The lattice parameter b of Al3In3Sb3As2P (Cm) is to be brought to 4.3055 Å (tolerance 0.0030 Å) by varying the pressure. Each run uses PBE in CP2K. Runs can be set up at 0, 0.5, 1, 1.5 and 2 GPa. Intermediate settings are not possible.

At 0 GPa the first run gives 4.3206 Å.

With the value too high, 1 GPa is taken next, since pressure usually shortens the lattice parameters. Obtained: 4.2919 Å.

A straight line through the last two runs reaches the target at about 0.53 GPa. Nearest available setting 0.5 GPa: 4.3060 Å.

The target was 4.3055 Å, and this result is within tolerance. Done.